## Finding the share of Ga replaced by Al at which Ga2SbAs (R3m) reaches a target volume per atom

Find the share of Ga replaced by Al at which Ga2SbAs (R3m) has a volume per atom of 26.040 Å³, within 0.020 Å³. The runs use PBEsol in VASP. The search is restricted to 0, 12.5, 62.5, 75 and 100 %, since no other settings can be run.

We begin at 75 % and obtain 25.946 Å³. One run below the target fixes no direction, so a second is made at 100 %, giving 26.048 Å³. This matches 26.040 Å³ within the tolerance, which ends the search.